For MnCoNi2 (Pmmm), the question is which strain along [100] under uniaxial stress gives a maximum atomic spin moment of 2.800 μB, within 0.004 μB. Calculations with PBEsol, run in VASP 6.6.1, are used to answer it. The data set covers the settings -2.4, -1.6, -0.8 and 0 % and no others.

At 0 %, the starting point, the result is 2.854 μB. The search began at one boundary of the settings, where the value proved too high. Moving to the only side left, it tries -0.8 % and finds 2.827 μB. The last two results, joined by a straight line, reach the target at about -1.60 %. Taking the nearest available setting, -1.6 %, gives 2.798 μB. This meets the target within the tolerance, and the search stops after three runs.